The problem is to find the biaxial strain in the (010) plane at which the maximum atomic spin moment of VWO4 (P2_1/c) reaches 1.68 μB, within 0.01 μB. Calculations with PBE in VASP are used to answer it. Calculations are available only at the following settings: -1.6, -0.8, 0, +0.8 and +1.6 %.

At +0.8 %, the initial run gives 1.88 μB.

The value exceeds the target, but one run does not tell us which way to proceed. We therefore try +1.6 %, which gives 1.92 μB.

The result moved away from the target. A run on the opposite side, at 0 %, yields 1.83 μB.

We have moved the right way but have not yet gone far enough. A run at -0.8 % gives 1.76 μB.

A linear estimate from the last two results places the target near -1.71 %. We therefore run at -1.6 %, the nearest setting available, and obtain 1.67 μB.

The result is within the tolerance, so the target of 1.68 μB is met and no further runs are needed.